We seek the biaxial strain in the (0001) plane at which Sn3Te4 (R-3m) has a density of 6.265 g/cm³, within 0.010 g/cm³. The calculations use r2SCAN+rVV10 in the unnamed code. We can run the calculation at -0.75, 0, +0.75 and +1.5 %, and at no other setting.

The search begins at 0 %. This gives 6.245 g/cm³.

The value so far is too low. We know that stretching a crystal usually lowers its density. The next setting is therefore -0.75 %. It gives 6.295 g/cm³.

No available setting meets the target of 6.265 g/cm³. It falls between the results for -0.75 % and 0 %. These two settings are neighbours. Neither is close enough. The nearer one is 0 % at 6.245 g/cm³. Linear interpolation puts the target near -0.30 %.